### Search over biaxial strain in the (0001) plane for a specified minimum direct gap of Al2InN3 (P3m1)

This entry records a search for the biaxial strain in the (0001) plane at which Al2InN3 (P3m1) has a minimum direct gap of 1.264 eV, to within 0.002 eV. All runs use PBE+D3 in CP2K 2026.2. The geometries were not relaxed in these calculations but taken from an earlier relaxation with PBEsol. Only the settings -3, -1.5, 0, +1.5 and +3 % were available for the calculations.

The first run, at 0 %, gave 1.223 eV.

As the value is too low and the direction is not yet known, a second point was calculated at −1.5 %. The result was 1.154 eV.

The last two results, joined by a straight line, indicate roughly +0.9 %. At +1.5 %, the closest setting, the result was 1.259 eV.

The result moved towards the target without reaching it. A run further on, at +3 %, gave 1.263 eV.

This result falls within the accepted tolerance around the target of 1.264 eV. No further setting was tested.